**Search over biaxial strain in the (0001) plane for a target density of Zn2TeSe (R3m)**

The task is to find the biaxial strain in the (0001) plane at which Zn2TeSe (R3m) has a density of 5.322 g/cm³, within 0.010 g/cm³. The calculations use Stillinger-Weber in LAMMPS. The available settings are limited to -2.4, -1.2, 0, +1.2 and +2.4 %.

At 0 %, the first calculation gives 5.475 g/cm³. So far the value is too high. It is known that stretching a crystal usually lowers its density. This points to +1.2 % as the next setting. The result is 5.401 g/cm³. A linear estimate from the last two runs puts the target at about +2.5 %. The closest setting on offer is +2.4 %. It gives 5.329 g/cm³. This is within the tolerance. The search ends.